The shear strain between [11-20] and [1-100] at which the minimum direct gap of SiC (P6_3mc) reaches 2.916 eV, within 0.020 eV, is sought by calculations with PBEsol in Quantum ESPRESSO. All calculations were performed on structures relaxed with PBE. Calculations are available for 0, +2.25, +4.5 and +6.75 % only.

The first calculation, at +4.5 %, results in 3.041 eV. This is too high, and the direction of the required change is not known from one run, so a second run is made at 0 %. It gives 3.239 eV.

Linear estimation from the last two results gives about +7.3 %. At +6.75 %, the nearest setting available, 2.917 eV is obtained. The target is thus met within the tolerance after three runs.